### Selecting from crystals that contain oxygen by density

This search goes through 14 crystals that contain oxygen, calculating the density of each in turn with HSE06 in the unnamed code, until one reaches 7.6 g/cm³ within 0.2 g/cm³. For guidance, the known mean atomic mass of each candidate appears in the following table.

```
candidate,structure,mean atomic mass (u)
Y2ScAlO6,C2/m,34.6
Zr4TiSn3O16,Pmm2,42.7
Lu2ScAlO6,C2/m,51.8
SrTaO3,I4/mcm,63.3
Ba3Ti2TaO9,P-3m1,55.5
NaTaO3,cubic perovskite,50.4
Ba2CaTi4PbO12,Fmm2,45.3
CeSnO4,R-3m,53.8
Na3LiC2O6,P-6m2,16.3
BaNbO3,cubic perovskite,55.6
ZrSnO4,Pmma,45.7
TaAgO3,cubic perovskite,67.4
ZrSnPb2O6,Pmm2,72.0
Ba3ZnP2O,P4/mmm,79.3
```

Guiding the choice is a trend from earlier results for crystals that contain oxygen: those with a higher mean atomic mass mostly have a higher density.

1. Starting with ZrSnPb2O6 gives 8.5 g/cm³.
2. That is too high, so a crystal with a lower mean atomic mass is next: SrTaO3, whose mean atomic mass is 63.3 u. It gives 8.1 g/cm³.
3. Linear estimate: a mean atomic mass near 52.4 u. The closest remaining candidate is Lu2ScAlO6 at 51.8 u, which yields 7.8 g/cm³.

After three runs, Lu2ScAlO6 gives 7.8 g/cm³, which meets the target of 7.6 g/cm³.